**The mean nearest-neighbour distance of Ga2Co3Ge2 (Immm) as a function of share of Ge replaced by Sn**

For Ga2Co3Ge2 (Immm), we search for the share of Ge replaced by Sn that gives a mean nearest-neighbour distance of 2.4960 Å within 0.0060 Å. The runs use r2SCAN in the unnamed code. Calculations are available only at 0, 25, 50, 75 and 100 %.

Run one uses 75 % and gives 2.4577 Å. Too low so far. With one run, the way is unclear. We test 25 %, which gives 2.3951 Å. The value moved away from the target. We go to the other side, to 100 %, and obtain 2.4948 Å. It matches the target of 2.4960 Å within the tolerance. No further runs are needed.